# Adjusting the share of Pb replaced by Cd to set the mean nearest-neighbour distance of PbSe (rock salt)

Using PET-OMAD-S in UPET, we look for the share of Pb replaced by Cd that gives PbSe (rock salt) a mean nearest-neighbour distance of 2.968 Å, within 0.010 Å. Calculations are available only at the following settings: 0, 25, 50 and 75 %.

We begin at 25 % and obtain 3.000 Å. This is too high, and a single run does not tell us in which direction to move, so a second run is made at 50 %. It gives 2.942 Å. The available settings do not allow the target of 2.968 Å to be met within the tolerance. The two neighbouring settings 25 % and 50 % bracket it, and 50 % comes nearer, with 2.942 Å. A straight line between their results meets the target at about 39 %.